Using PBEsol in the unnamed code, calculate the density of states near the Fermi level of 15 crystals of space group P2_1 one by one until one comes to 0.757 states/eV per atom within 0.020 states/eV per atom. Known mean atomic mass for all candidates:

| candidate | mean atomic mass (u) |
|---|---|
| NbMnSi2 | 51.0 |
| CoNiSi2 | 43.4 |
| PdPtGe2 | 111.7 |
| Ni2SiGe | 54.5 |
| NiPdSiGe | 66.5 |
| Al2CoNi | 42.9 |
| CoRuSi2 | 54.0 |
| MnReGe2 | 96.6 |
| CoRuSiGe | 65.2 |
| NbMnSn2 | 96.3 |
| CrCoSi2 | 41.8 |
| PdIrGe2 | 111.0 |
| Pt2SiGe | 122.7 |
| Mn2SiGe | 52.6 |
| CoPdGe2 | 77.7 |

Past results for crystals of space group P2_1: where the mean atomic mass is higher, the density of states near the Fermi level is mostly lower. Choosing candidates on that basis.

For NbMnSi2, taken first, the calculated density of states near the Fermi level is 0.664 states/eV per atom.

Going to a lower mean atomic mass because the value is too low: CrCoSi2, mean atomic mass 41.8 u, result 0.796 states/eV per atom.

From a linear estimate the target should lie at a mean atomic mass of about 44.5 u. The nearest candidate still untried is CoNiSi2, at 43.4 u, which gives 0.402 states/eV per atom.

Since the last result is too low, tried Al2CoNi (a lower mean atomic mass, 42.9 u) and got 0.767 states/eV per atom.

Match found: this is the crystal that was looked for. Search closed.